## Finding the biaxial strain in the (001) plane at which Na2LiS3 (Amm2) reaches a target in-plane stress

For Na2LiS3 (Amm2), we look for the biaxial strain in the (001) plane that brings the in-plane stress to −0.728 GPa, within 0.100 GPa. The runs are done with PBEsol in GPAW. Runs can only be done at -2, -1, +1 and +2 %. Nothing in between is available.

The search begins at −2 %, with a result of −1.599 GPa. So far the result is too low. It is known that more stretching needs more tensile stress. This points to −1 % as the next setting, and it gives −0.729 GPa. This meets the tolerance, which ends the search after two runs.